### Selecting among crystals of space group P312 that contain nitrogen by mean nearest-neighbour distance

A mean nearest-neighbour distance of 2.064 Å, to within 0.006 Å, is sought among 8 crystals of space group P312 that contain nitrogen. Each candidate in turn is calculated with LDA in VASP. Each candidate is listed below together with its mean atomic mass, which is already known.

| candidate | mean atomic mass (u) |
|---|---|
| V6SbN2 | 50.6 |
| V6BiN2 | 60.3 |
| Nb6CN2 | 66.4 |
| V6PN2 | 40.5 |
| V6CN2 | 38.4 |
| Ta6CN2 | 125.1 |
| V6AsN2 | 45.4 |
| Ru6CN2 | 71.8 |

Previous work on crystals of space group P312 that contain nitrogen shows that a higher mean atomic mass usually goes with a larger mean nearest-neighbour distance. Within crystals of space group P312 that contain nitrogen, this serves as a guide when choosing which candidate to calculate.

First, V6SbN2 is calculated, giving a mean nearest-neighbour distance of 2.047 Å. The value is too low. A crystal with a higher mean atomic mass is taken next, V6BiN2 (60.3 u), and gives 2.062 Å. The crystal sought has therefore been found, after two runs.